The search covers 8 crystals that contain zirconium. Target: an effective hole mass of 1.91 mₑ, within 0.04 mₑ. Each run is one LDA calculation in Quantum ESPRESSO 7.5 for one candidate. Geometry: relaxed with PBEsol before the calculations shown here. Each candidate's minimum direct gap has been calculated before. The values are listed below.

| candidate | structure | minimum direct gap (eV) |
|---|---|---|
| Zr2HfPb3O9 | P3m1 | 3.0 |
| BaZrAl2O6 | P2_1/m | 2.6 |
| ZrSn3C4 | P-43m | 2.1 |
| ZrSiC2 | P6_3mc | 0.8 |
| ZrHfO4 | Pc | 4.2 |
| MgZrAl2O6 | P4/mmm | 2.7 |
| La2ZrPbO6 | P2_1/c | 1.1 |
| ZrSi4GeN8 | Pm | 2.6 |

Earlier results for crystals that contain zirconium give a useful rule. A larger minimum direct gap mostly comes with a larger effective hole mass. So the minimum direct gap guides the choice. We start with ZrSi4GeN8. The result is 1.28 mₑ. This is too low. So the next crystal should have a larger minimum direct gap. We take Zr2HfPb3O9, with minimum direct gap 3.0 eV. It gives 0.86 mₑ. For Zr2HfPb3O9, the value moved the wrong way. The minimum direct gap alone does not decide the result. We continue. Since the result is too low, we choose a crystal with a larger minimum direct gap. This is ZrHfO4, at 4.2 eV. Its result is 1.92 mₑ. This crystal meets the target of 1.91 mₑ. The search ends after three runs.